Using PET-MAD-S 1.6 in UPET 0.3.1, we calculated the maximum zone-centre phonon frequency without LO shift of one candidate at a time, looking among 12 crystals that contain zirconium for a value of 161 cm⁻¹ within 20 cm⁻¹. Each candidate's volume per atom had been calculated earlier. The values were as follows.

```
candidate          volume per atom (Å³)
ZrNb3C4 (Pmmm)                   11.659
ZrHf2Ti2N5 (R3m)                 10.908
ZrRu (CsCl type)                 17.490
ZrTi4N5 (I4/mmm)                 10.162
ZrHfSi2 (Pmc2_1)                 17.313
ZrHfTi2N4 (I-4m2)                10.811
ZrWGe4 (P2)                      16.410
ZrV5CN5 (P3m1)                    9.143
ZrTa3Si2 (Pmc2_1)                16.727
ZrTiSiGe (Pmm2)                  17.119
PbZrO3 (P4mm)                    14.596
Zr2Hf2C3N (R3m)                  12.596
```

Among crystals that contain zirconium, earlier results showed that the maximum zone-centre phonon frequency without LO shift was mostly lower where the volume per atom was larger. The search followed this trend.

Starting with ZrV5CN5, we found a maximum zone-centre phonon frequency without LO shift of 759 cm⁻¹. Being too high, the result led to the choice of ZrHfSi2, a crystal with a larger volume per atom of 17.313 Å³, which yielded 402 cm⁻¹. Since the last result was too high, a candidate with a larger volume per atom was taken. For ZrRu (17.490 Å³), 168 cm⁻¹ was obtained. This crystal fell within the tolerance, so the search was complete after three runs.